Thickness of a film with (11-20) faces and the density of states near the Fermi level of TaN (WC type)

The target was a density of states near the Fermi level of 0.576 states/eV per atom, within 0.007 states/eV per atom, for TaN (WC type), to be reached by choosing the thickness of a film with (11-20) faces. The calculations were done with PBE in CP2K. The calculations could be set up only at the following settings: 5.9, 7.4, 8.9 and 10.3 Å.

At 10.3 Å, the first result was 0.430 states/eV per atom.

Because the first run had already used an extreme setting and its value was too low, the search could only move in one direction. The next run used 8.9 Å, which gave 0.518 states/eV per atom.

Continuing the same way, the next run was made at 7.4 Å, giving 0.543 states/eV per atom.

The direction was right, but the target was not yet reached, so 5.9 Å came next and gave 0.578 states/eV per atom.

This met the target within the tolerance. In all, four runs were made.